The question was at which pressure the lattice parameter a of MgZn2SnO4 (P-42m) reaches 4.857 Å, within 0.006 Å. I answered it with PBE calculations in VASP. For the setting itself, the options are limited to 0, 4, 8 and 12 GPa.

Starting at 4 GPa, the calculation gave 4.808 Å. With the current value too low, and given that pressure usually shortens the lattice parameters, the sensible next step was 0 GPa. It produced 4.859 Å. Since that falls inside the tolerance, no further runs were needed. In total it took two runs.